This page tracks a search among 12 crystals that contain carbon. The goal is a shear modulus of 90 GPa, give or take 4 GPa. Candidates are calculated one by one with MACE-MPA-0 in MACE. The volume per atom of every candidate is already known from earlier calculations. Here they are.

| candidate | volume per atom (Å³) |
|---|---|
| GePb3C2 (Imm2) | 22.32 |
| Ta2SiC (P4/mmm) | 13.67 |
| TiVC2 (P4/mmm) | 9.48 |
| HfTiAl4C5 (R3m) | 11.54 |
| Mn6GaInC2 (P4/mmm) | 12.08 |
| NbSi6C7 (R3m) | 11.14 |
| Ta2Mo2CN (I-4m2) | 12.70 |
| Y2Re4Si2BC (C2/m) | 16.00 |
| KTi2PC (P4mm) | 21.50 |
| Ta3Nb3As4C2 (P-3m1) | 15.51 |
| PtSiSnC (P3m1) | 16.86 |
| TaNb2CN2 (P-3m1) | 11.12 |

We pick candidates using earlier results for crystals that contain carbon. In that group, a larger volume per atom mostly means a lower shear modulus. The first candidate is Ta3Nb3As4C2. Its shear modulus comes out as 48 GPa. Too low. We move to a smaller volume per atom and try Mn6GaInC2 (12.08 Å³). The result is 89 GPa. The result is close enough to the target. So this crystal is the one we wanted.